### Change in volume per atom among point defects in crystals that contain sulfur

Question: which of 13 point defects in crystals that contain sulfur has a change in volume per atom of 1.55 %, within 0.10 %? The change in volume per atom is calculated with PBE+D3(BJ) in the unnamed plane-wave code, one candidate at a time. Earlier calculations give the distance to the site's neighbours of each candidate:

\begin{tabular}{lrrr}
\hline
candidate & crystal structure & defect & mean distance to neighbours (Å) \\
\hline
Sn2TeSeS2 & P3m1 & Br-doped, cell of 36 atoms & 2.918 \\
TaMoSe2S2 & P-6m2 & As-doped, cell of 24 atoms & 2.598 \\
Pt5Se8S2 & P-3m1 & 12.5\% Sb & 2.634 \\
Ga2Tl2Se3S & P3m1 & 8.33\% P & 2.362 \\
ZnIn2S4 & P6\_3mc & Fe-doped, cell of 42 atoms & 2.298 \\
TiSn2Se3S3 & P3m1 & Ga-doped, cell of 36 atoms & 2.555 \\
GaInS2 & R3m & Hg-doped, cell of 28 atoms & 2.579 \\
Ta3NbSeS7 & P3m1 & Cl-doped, cell of 48 atoms & 2.562 \\
Ga8Te2Se3S3 & P3m1 & Ge-doped, cell of 48 atoms & 2.628 \\
WMoSeS3 & P3m1 & 11.1\% Bi & 2.657 \\
SnS2 & CdI2 type & 25\% Ga, +1.6\% biaxial strain in the (0001) plane & 2.514 \\
VWSe2S2 & P3m1 & 12.5\% As & 2.533 \\
Ga3InS4 & P3m1 & 6.25\% Cl & 2.598 \\
\hline
\end{tabular}

The choice rests on earlier results for point defects in crystals that contain sulfur. In these, the distance to the site's neighbours and the change in volume per atom mostly rise together.

The first candidate is Cl-doped Ta3NbSeS7. Its change in volume per atom comes out at 0.14 %.

Too low. Next comes a crystal with a larger distance to the site's neighbours, WMoSeS3 with 11.1% Bi (2.657 Å). Result: 2.23 %.

By a linear estimate the target lies at a distance to the site's neighbours near 2.626 Å. Among those left, Ge-doped Ga8Te2Se3S3 is closest (2.628 Å). Its result: 0.19 %.

The result is below the target. So the next pick is Pt5Se8S2 with 12.5% Sb, with a larger distance to the site's neighbours of 2.634 Å. It gives 1.59 %.

This is the crystal that was sought.